### A target defect formation energy among point defects in crystals that contain hydrogen

Among 11 point defects in crystals that contain hydrogen, the task is to find a crystal whose defect formation energy is 1.19 eV to within 0.10 eV. The defect formation energy is calculated with PBE, in the unnamed plane-wave code, candidate by candidate.

The outward shift of the neighbours of each candidate, from earlier calculations, is listed below.

```
candidate,crystal structure,defect,mean outward shift of neighbours (Å)
RbNaH2O2,Pm,"O vacancy (5-fold site), +1% biaxial strain in the (001) plane, cell of 35 atoms",-1.78
AgHF2,R-3m,"F vacancy, cell of 51 atoms",-0.06
Cu2H,R-3m,"Cu vacancy, cell of 35 atoms",0.04
CaH2,Pnma,"H vacancy (11-fold site), cell of 47 atoms",0.01
CuAsH2O4,Pna2_1,"O vacancy (site 1 of 4), cell of 31 atoms",-0.24
LuHS,P4/nmm,"S vacancy, cell of 23 atoms",-0.01
CsNaH2O2,Pm,"O vacancy (6-fold site), cell of 47 atoms",-1.17
Mn2HN,R-3m,"N vacancy, cell of 27 atoms",0.01
Al5HO8,P6_3mc,"O vacancy (site 3 of 4), cell of 27 atoms",-0.04
InHO2,Pmn2_1,"H vacancy, cell of 31 atoms",-0.01
Ba2CoH6O6,P2_1/c,"H vacancy (site 3 of 3), cell of 29 atoms",0.18
```

Earlier results for point defects in crystals that contain hydrogen show that those with a larger outward shift of the neighbours mostly have a lower defect formation energy, which guides the choice.

The first candidate is the O vacancy in Al5HO8, with a defect formation energy of 6.68 eV.

Above target. Next is the H vacancy in Ba2CoH6O6, whose outward shift of the neighbours is larger, at 0.18 Å. It returns 0.76 eV.

A linear estimate from the last two results places the target near an outward shift of the neighbours of 0.16 Å. The closest remaining candidate is the Cu vacancy in Cu2H, at 0.04 Å, which gives 0.55 eV.

Against the rule of thumb, the Cu vacancy in Cu2H lands further from the target. The outward shift of the neighbours alone does not decide the outcome, and the search goes on. As the value is below the target, the S vacancy in LuHS is chosen next for its smaller outward shift of the neighbours of -0.01 Å. It yields 3.65 eV.

As the value is above the target, the H vacancy in CaH2 is chosen next for its larger outward shift of the neighbours of 0.01 Å. It yields 1.15 eV.

The search ends with this crystal, which meets the target after five runs.